Among 9 crystals of space group I-4m2, we seek one whose Fermi velocity is 13.82 ×10⁵ m/s, to within 0.30 ×10⁵ m/s. Runs in VASP with r2SCAN+rVV10 give the Fermi velocity candidate by candidate.

The mean atomic mass of each candidate, known beforehand, appears below.

```
candidate,mean atomic mass (u)
SiSn,73.4
SiGe,50.4
AlCuAu2,121.1
MnFePd2,80.9
AlCuAg2,76.6
TlAgSe2,117.5
TlAgTe2,141.9
MnFePt2,125.2
GaSi,48.9
```

For crystals of space group I-4m2, earlier results link a higher mean atomic mass to a lower Fermi velocity in most cases. The search uses this to pick candidates.

The first calculation treats SiSn and yields 12.97 ×10⁵ m/s. The value is too low. Next comes SiGe, with a lower mean atomic mass of 50.4 u, and it gives 13.66 ×10⁵ m/s. The result matches the target of 13.82 ×10⁵ m/s within the tolerance. This is the crystal the search looks for.